# Finding the crystal among crystals of space group P3m1 with the wanted minimum direct gap

The aim here is to find, among 8 crystals of space group P3m1, one with a minimum direct gap of 1.752 eV to within 0.050 eV. Each candidate gets its own PBE calculation in CP2K 2026.2, one after the other. We already have the formation energy for all candidates from earlier work, as follows.

| candidate | formation energy (eV/atom) |
|---|---|
| YInO3 | −2.42 |
| ScB2N3 | −0.71 |
| Mg6TeSe5 | −1.12 |
| ScGaInAs3 | −0.44 |
| Zn5PbS6 | −0.73 |
| Mg2Zn3CdO6 | −1.70 |
| InBSbP | 0.15 |
| YAlGa4N6 | −0.72 |

Among crystals of space group P3m1, a higher formation energy has mostly gone with a smaller minimum direct gap in earlier results, so that is our guide here. Our first calculation, for ScB2N3, gives 1.373 eV. The value is too low, so we went for Mg6TeSe5, which has a lower formation energy of −1.12 eV/atom. It gives 1.385 eV. That is too low, so we moved to a crystal with a lower formation energy: Mg2Zn3CdO6, at −1.70 eV/atom. It gives 0.496 eV. The rule of thumb did not hold for Mg2Zn3CdO6, whose result is further from the target. Other factors besides the formation energy play a part, so we keep going. Since we fell short, the next candidate is YInO3, whose formation energy is lower at −2.42 eV/atom. It comes out at 1.750 eV. So this is the crystal we were looking for, and the search ends after four runs.